Question: at which pressure does the density of Tl3PBr6 (Fm-3m) reach 5.56 g/cm³, within 0.02 g/cm³? Calculations with PBE in GPAW answer it. Runs are possible only at 0, 0.5, 1 and 1.5 GPa.

We start at 0 GPa and get 5.18 g/cm³. The current result is too low. It is known that pressure raises the density. This points to 1 GPa, which gives 5.45 g/cm³. By a straight line through the two latest runs, the target falls at about 1.41 GPa. The closest setting, 1.5 GPa, yields 5.56 g/cm³. The value falls within the tolerance. No further run is needed.